This entry searches 14 crystals that contain yttrium for one with a longitudinal speed of sound of 7.312 km/s, within 0.100 km/s. Candidates are calculated one by one with PET-OMat-S in UPET. Candidates and their known mean atomic mass:

| candidate | mean atomic mass (u) |
|---|---|
| YSc2In2N5 (I4mm) | 47.8 |
| YScIn2N4 (P4mm) | 52.4 |
| YScInN3 (Cm) | 48.5 |
| Y2Al3GaN6 (P1) | 34.4 |
| YAlN2 (R-3m) | 36.0 |
| Y2MgS4 (P-6m2) | 47.2 |
| Y2Sc2InN5 (R3m) | 45.3 |
| Y2MgNiAg (Cmmm) | 73.7 |
| YScInN3 (Imm2) | 48.5 |
| YScGaAu (F-43m) | 100.1 |
| Y2Sc4GaN7 (R3m) | 37.5 |
| YSc2InN4 (I-4m2) | 43.7 |
| YFeBi2O6 (R3) | 65.9 |
| YSc2N3 (P2_1/m) | 36.8 |

For crystals that contain yttrium, earlier results indicate that the longitudinal speed of sound is mostly lower where the mean atomic mass is higher. The search uses this to decide which candidate to try.

Run 1 is YFeBi2O6. Its longitudinal speed of sound comes out as 4.259 km/s.

Below the target. A lower mean atomic mass is needed, so Y2Al3GaN6 comes next, with 34.4 u. Its result is 7.624 km/s.

By a straight line through the two latest results, the target lies near a mean atomic mass of 37.3 u. Y2Sc4GaN7 is closest among the rest, at 37.5 u, and gives 7.763 km/s.

Y2Sc4GaN7 goes against the rule of thumb. Its result is further from the target. The mean atomic mass alone does not decide. The search continues. With the result too high, YSc2InN4 is chosen for its higher mean atomic mass of 43.7 u. It returns 7.461 km/s.

The last two results, joined by a straight line, point to a mean atomic mass of about 46.8 u. Y2MgS4, at 47.2 u, is the closest left. It gives 4.790 km/s.

This is too low. The next candidate is Y2Sc2InN5, whose mean atomic mass is lower, at 45.3 u. It gives 7.320 km/s.

This is the crystal searched for. The search ends.